This search goes through 9 crystals that contain antimony to find a density of 3.8 g/cm³, within 0.1 g/cm³. One candidate is calculated at a time, using PET-OMAD-S in UPET 0.3.1. The candidates and their known mean atomic masses are as follows.

```
candidate	structure	mean atomic mass (u)
SnSb2Te4	I-4m2	125
Na2ScBiSb	P4/nmm	84
Ga2In4Sb3P3	P3m1	88
ScGe2Sb3Te4Se4	Cm	99
Al4Ga5InSb10	Pm	89
GaIn5Sb6	P3m1	115
GaSb	NiAs type	96
AuSbS2	R-3m	96
Al3SbAsP	Imm2	51
```

Previous results for crystals that contain antimony suggest a link: a higher mean atomic mass mostly comes with a higher density. The choice of candidates follows this.

GaSb is calculated first. The result is 6.8 g/cm³. That is too high, so the next candidate has a lower mean atomic mass: Al3SbAsP, with 51 u. It gives 3.6 g/cm³. Too low. The search moves to a higher mean atomic mass and takes Na2ScBiSb (84 u). Its result is 4.7 g/cm³. The search ends without a match. Based on the results so far and the rule that guided the search, the wanted crystal should have a mean atomic mass between 51 u and 84 u. None of the untried candidates falls in that range. The closest result was that of Al3SbAsP, at 3.6 g/cm³.